Picking one of the crystals of space group P4mm by its band gap

Which of these 15 crystals of space group P4mm has a band gap of 4.005 eV, within 0.200 eV? To find out, I calculate the band gap for one candidate at a time with r2SCAN+rVV10 in VASP 6.6.1. The table below lists the formation energy for each candidate, taken from earlier calculations.

| candidate | formation energy (eV/atom) |
|---|---|
| Sr2GeSnF8 | -3.312 |
| MgSn5Se6 | -0.433 |
| GeSnO2 | -1.296 |
| CdSnS2 | -0.388 |
| ScFeO3 | -2.528 |
| Ca2GeSnF8 | -3.236 |
| ZnCdGeO3 | -0.986 |
| GePbSe2 | -0.229 |
| BiFeO3 | -1.552 |
| In2BiSb | -0.027 |
| MgCdGe2O4 | -1.419 |
| Cu2Ag2TeSe | -0.053 |
| CuSnO2 | -0.967 |
| CdPbSe2 | -0.415 |
| KTiO3 | -2.486 |

In earlier results for crystals of space group P4mm, the ones with a higher formation energy were mostly the ones whose band gap was smaller, and that guided the order of the search.

The first calculation, for ScFeO3, gave 1.780 eV. Too low, so the search moved to a lower formation energy. The next candidate, Sr2GeSnF8 with -3.312 eV/atom, gave 4.063 eV. With 4.063 eV, Sr2GeSnF8 meets the target of 4.005 eV. In all, this took two runs.